Calculations with PBEsol in ABINIT 10.8.3 are used to find the strain along [1-100] under uniaxial stress at which the volume per atom of TaInS2 (P-6m2) matches 20.337 Å³, with a tolerance of 0.010 Å³. Runs were possible at 0, +0.5, +1 and +1.5 % only, and the discussion below is confined to these settings.

The first calculation, at 0 %, gives 20.264 Å³. At +0.5 %, the calculation gives 20.335 Å³. This setting was selected because the preceding value was too low and because stretching a crystal usually gives it more volume. This lies within the tolerance, and the search therefore ends after two runs.